The aim here is to find the isotropic strain at which HfN (rock salt) has a pressure of 14 GPa to within 1 GPa. We address this with r2SCAN in the unnamed plane-wave code. Runs are available at -3, -2.5, -2, -1.5, -1 and -0.5 % and at no other settings.

The first run, at -3 %, gives 31 GPa.

The value so far is too high. Since compressing the lattice raises the pressure, the next run moved to -2.5 %, which gave 25 GPa.

Following a straight line through the two most recent runs, we expect the target around -1.58 %. At -1.5 %, the nearest available setting, we obtain 14 GPa.

The result falls within the tolerance, so this setting is the one we keep.